## Which value of the strain along [1-100] under uniaxial stress brings Ti (P6/mmm) to the wanted uniaxial stress

To see where the uniaxial stress of Ti (P6/mmm) comes to 3.97 GPa within 0.40 GPa, I varied the strain along [1-100] under uniaxial stress and calculated each case with PBEsol in the unnamed code. The settings available to me are -2.4, -1.2, +1.2 and +2.4 %, and nothing in between.

I started at +1.2 % and got 1.89 GPa. The last result was too low, and since more stretching needs more tensile stress, +2.4 % was the sensible next setting. That run gave 3.75 GPa. Close enough to the target, so I stopped here.